The question is which of 13 crystals that contain nitrogen reaches a density of 12.42 g/cm³, within 0.30 g/cm³. Candidates are calculated one after another using revTPSS in VASP 6.6.1. The table gives the mean atomic mass of each candidate, known in advance.

\begin{tabular}{lrr}
\hline
candidate & structure & mean atomic mass (u) \\
\hline
WMoN2 & Pmm2 & 77 \\
Al2Ga3BN6 & Cm & 30 \\
AlB2PN2 & I-4m2 & 18 \\
TaNbN2 & P-6m2 & 75 \\
GaN & wurtzite & 42 \\
ScAlN2 & P3m1 & 25 \\
BN & zinc blende & 12 \\
MoSiN2 & P4/mmm & 38 \\
TaVN2 & P-6m2 & 65 \\
Sc3GaIn4N8 & P3m1 & 48 \\
Sn3N4 & Fd-3m & 59 \\
HfTiCN & P3m1 & 63 \\
B2SbN & P3m1 & 39 \\
\hline
\end{tabular}

Guide for the choice: in earlier results for crystals that contain nitrogen, mean atomic mass and density mostly rise together, a higher mean atomic mass with a higher density.

First candidate: GaN, with a density of 6.04 g/cm³.

To raise the result, the next crystal has a higher mean atomic mass: WMoN2, at 77 u. Its calculation gives 12.61 g/cm³.

That matches the target of 12.42 g/cm³ within the tolerance. Search done after two runs.